## Target band gap for CsCrP2Te7 (C2): search over strain along [100] under uniaxial stress

For CsCrP2Te7 (C2), the strain along [100] under uniaxial stress giving a band gap of 0.243 eV within 0.008 eV is located by calculations with PBE in VASP. Calculations are available only at the following settings: -2, -1, 0, +1 and +2 %.

Run 1 is made at +2 % and gives 0.162 eV. The first run used the extreme setting at one end of the available range, and its value was already too low. Only settings on one side of it could therefore raise the value, and the next run used +1 %, which gave 0.220 eV. The last change moved toward the target but fell short, so the next run is at 0 %, further in the same direction. It gives 0.259 eV. The target of 0.243 eV falls between the results for 0 % and +1 %, which are neighbouring settings. Both results miss it by more than the tolerance. The nearest is 0 %, which gives 0.259 eV. On a straight line between the two, the target corresponds to roughly +0.4 %.